**TiMoS4 (P-3m1): setting the density by means of biaxial strain in the (0001) plane**

The aim is to find the biaxial strain in the (0001) plane at which the density of TiMoS4 (P-3m1) reaches 4.154 g/cm³, within 0.020 g/cm³. This is determined by calculations with PBE+D3(BJ) in GPAW. Runs can be carried out at -1.5, 0, +1.5 and +3 % only.

A first calculation is carried out at -1.5 %. It gives 4.353 g/cm³.

At this stage the result is too high. It is known that stretching a crystal usually lowers its density. The search therefore moves to +1.5 %, where the calculated value is 4.143 g/cm³.

This result is within the tolerance, and the search ends after two runs.

Interpolation between the calculated points places the exact value of 4.154 g/cm³ at approximately +1.34 %.